Which of 17 crystals that contain tin has a mean nearest-neighbour distance of 2.73 Å, within 0.03 Å? Calculations with MACE-MPA-0+D3(BJ) in MACE are run for one candidate at a time. The candidates and their known mean atomic masses are listed below.

```
candidate	mean atomic mass (u)
CaTi2SnO6 (P4/mmm)	35.1
SiSn3O8 (C2/m)	42.7
Hg2GeSnP4 (I-4)	89.6
SnSe2 (P6_3mc)	92.2
Sr2ZrSnO6 (P4mm)	48.1
HfSnO4 (I4_1/a)	60.2
MgZnSnO4 (Pmc2_1)	38.9
ZnSn2O5 (Cmcm)	47.8
Ce2SnPbO6 (R3)	70.2
ZrSnO4 (Pmmm)	45.7
Li2SnTeO6 (R3)	35.6
Mg2Zn2SiSnO8 (Imm2)	32.4
TiSnPb2O6 (I4mm)	67.7
Ge2SnS4O2 (P1)	47.1
GeSn2N4 (P2_1/m)	52.3
MgSn3O4 (Amm2)	55.6
Sn4TeSeS6 (R3m)	72.8
```

Among crystals that contain tin, the mean atomic mass and the mean nearest-neighbour distance mostly rise together, according to earlier results. The search uses this relation.

For the first candidate, CaTi2SnO6, the mean nearest-neighbour distance is 2.11 Å.

The result is below the target. Moving to a higher mean atomic mass leads to Hg2GeSnP4, whose mean atomic mass is 89.6 u. The calculation gives 2.41 Å.

Too low a value calls for a higher mean atomic mass. The candidate SnSe2, with 92.2 u, is calculated next and gives 2.72 Å.

This is the crystal that was looked for. No further candidate needs to be examined.